# Matching a desired elastic constant C44 within a set of crystals of the CsCl type

We look for a crystal among 8 crystals of the CsCl type whose elastic constant C44 is 83.5 GPa, to within 2.0 GPa. Each candidate is calculated in turn with AM05, using VASP. Previous calculations have established the formation energy of each candidate. These values are collected here.

| candidate | formation energy (eV/atom) |
|---|---|
| LiCu | 0.1121 |
| CuAg | 0.1099 |
| AlNi | −0.6833 |
| TiRu | −0.7259 |
| HfRu | −0.7656 |
| WMo | −0.0138 |
| ZnCu | −0.1016 |
| CdCu | 0.0489 |

Since earlier results for crystals of the CsCl type show that a higher formation energy mostly goes with a lower elastic constant C44, the formation energy serves as a guide in this search.

We start with WMo, which gives 131.3 GPa. To bring the value down, we go to a higher formation energy. The candidate CuAg, at 0.1099 eV/atom, gives 82.9 GPa. Since this is within the tolerance of the target, no further crystals need to be examined.